# Fermi velocity across a set of crystals that contain aluminium

This section looks for a Fermi velocity of 9.371 ×10⁵ m/s, to within 0.300 ×10⁵ m/s, among 14 crystals that contain aluminium. The Fermi velocity of each candidate is computed separately with PW91 in GPAW 26.7.0.

For each candidate, the volume per atom from earlier calculations is given in the table.

```
candidate     structure  volume per atom (Å³)
LiAl2Co         Heusler                12.652
TiAlNi2         Heusler                12.807
AlAu2Sn           P-6m2                21.311
HfAl2            P6/mmm                17.774
AlNi2Ge         Heusler                12.398
Al2Cu      antifluorite                16.170
Al2Pt      antifluorite                17.549
Al2Pd      antifluorite                17.513
VAl3             I4/mmm                14.803
AlNi2W          Heusler                12.918
Al2FeCo         Heusler                11.736
AlNiPt             I4mm                13.311
NbMn2Al         Heusler                13.481
AlNiAg             I4mm                14.209
```

Since earlier results for crystals that contain aluminium mostly pair a larger volume per atom with a higher Fermi velocity, the candidates are chosen accordingly.

1. The first candidate is VAl3, with a Fermi velocity of 2.106 ×10⁵ m/s.
2. This lies below the target. With its larger volume per atom of 21.311 Å³, AlAu2Sn is calculated next and gives 10.480 ×10⁵ m/s.
3. The value is too high, so we turn to HfAl2, whose volume per atom is smaller at 17.774 Å³. Its result is 5.792 ×10⁵ m/s.

After three runs, the search was closed without finding the sought crystal. The results indicate that a match requires volume per atom from 17.774 Å³ to 21.311 Å³. None of the candidates not yet computed lies within these bounds. The best result was 10.480 ×10⁵ m/s, obtained for AlAu2Sn.